### Selection of crystals that contain gallium by minimum direct gap

The aim was to find which of 15 crystals that contain gallium had a minimum direct gap of 1.263 eV, within 0.070 eV. The minimum direct gap was calculated for one candidate at a time with r2SCAN+rVV10 in VASP. All crystal structures came from an earlier relaxation with PBE+D3(BJ). The table below gives the known mean atomic mass of each candidate.

| candidate | mean atomic mass (u) |
|---|---|
| GaH4NF4 (I4/mcm) | 16.4 |
| GaIn3Te2Se2 (Cm) | 103.4 |
| Ga5InSe4S2 (Cm) | 70.3 |
| Ga4TeSe2S (P3m1) | 74.6 |
| GaAlN2 (P-6m2) | 31.2 |
| GaB3P2N2 (Imm2) | 24.0 |
| GaS (P6_3mc) | 50.9 |
| TaGaSe2S2 (Pm) | 78.8 |
| Ga3In5Te3Se5 (Cm) | 97.6 |
| TaGaAs2Br2 (Pm) | 93.4 |
| GaInTe2 (Pm) | 109.9 |
| GaS (R-3m) | 50.9 |
| GaInS2 (R3m) | 62.2 |
| GaB3PN3 (Cm) | 21.9 |
| GaB7P4N4 (Pmm2) | 20.3 |

The choice of the next candidate was guided by earlier results for crystals that contain gallium: in these, a higher mean atomic mass was mostly found together with a smaller minimum direct gap.

The first candidate was TaGaSe2S2, with a minimum direct gap of 0.260 eV. This was too low, so a crystal with a lower mean atomic mass came next: GaS (R-3m), with a mean atomic mass of 50.9 u. It gave 1.868 eV. The straight line through the two latest results met the target at a mean atomic mass of about 61.4 u, and GaInS2, at 62.2 u, was the nearest candidate left. It gave 1.350 eV. From the last two results, a straight line pointed to a mean atomic mass of about 64.1 u. The remaining crystal closest to this was Ga5InSe4S2, with 70.3 u. Its result was 1.306 eV. This crystal met the target of 1.263 eV and was therefore the one sought.